This search asks which pressure gives LaFeO3 (R-3c) a minimum direct gap of 0.419 eV, to within 0.008 eV. Each step is a PBEsol calculation in VASP. We can compute the crystal only at 0, 2, 4 and 6 GPa.

A first calculation at 6 GPa yields 0.320 eV. The search starts at an extreme setting, and the value there is too low. That leaves only one direction to go. Setting 2 GPa comes next and yields 0.399 eV. That step helped but fell short, and the next run goes further, to 0 GPa, yielding 0.441 eV. The target of 0.419 eV falls in the gap between neighbouring settings 0 GPa and 2 GPa, and both results miss it by more than the tolerance. The search therefore settles on the nearer one, 2 GPa, with 0.399 eV, and notes that a straight line between the two results meets the target at about 1.0 GPa.